# Setting the volume per atom of CdPbS2 (P3m1) by varying the pressure

Which pressure gives CdPbS2 (P3m1) a volume per atom of 30.716 Å³, within 0.070 Å³? We address this with PBE calculations in ABINIT 10.8.3. Calculations are available only at 0, 0.5, 1, 1.5 and 2 GPa.

The first run, at 1 GPa, gives 29.953 Å³.

The result to date is too low. The next step follows from the fact that pressure lowers the volume per atom. Setting 0 GPa gives 30.708 Å³.

This agrees with the target within the tolerance, and the search ends.